The task: among 8 crystals of space group Pn-3m, find one with a band gap of 3.43 eV, within 0.08 eV. Each candidate is calculated in turn with r2SCAN+D3(BJ) in GPAW 26.7.0. Structure relaxation was done separately, with r2SCAN.

For every candidate, the mean atomic mass is known in advance:

```
candidate	mean atomic mass (u)
Au2O	136.65
Cu2O	47.70
Li2S	15.31
Cu2S	53.05
Ag2S	82.60
Ag2O	77.25
In2O	81.88
In2S	87.23
```

A rule from earlier results applies to crystals of space group Pn-3m. Those with a higher mean atomic mass mostly have a smaller band gap. So the mean atomic mass guides the choice. Candidate one is Cu2O. Its calculated band gap is 0.78 eV. That is too low. So a crystal with a lower mean atomic mass comes next: Li2S, whose mean atomic mass is 15.31 u. It gives 3.39 eV. The result matches 3.43 eV within the tolerance. The search among the crystals stops here.